## Lattice parameter a of GaIn3As2P2 (Amm2) as a function of pressure

A target lattice parameter a of 4.140 Å, with a tolerance of 0.002 Å, is set for GaIn3As2P2 (Amm2). The required pressure is located by calculations with PBEsol in VASP. Calculations can be carried out at 0, 0.5, 1 and 2 GPa and at no other settings.

The initial calculation is performed at 0 GPa and yields 4.161 Å. The value obtained so far is too high. Since pressure usually shortens the lattice parameters, 1 GPa was run next, and 4.140 Å was obtained. The tolerance is met, and the search is concluded after two runs.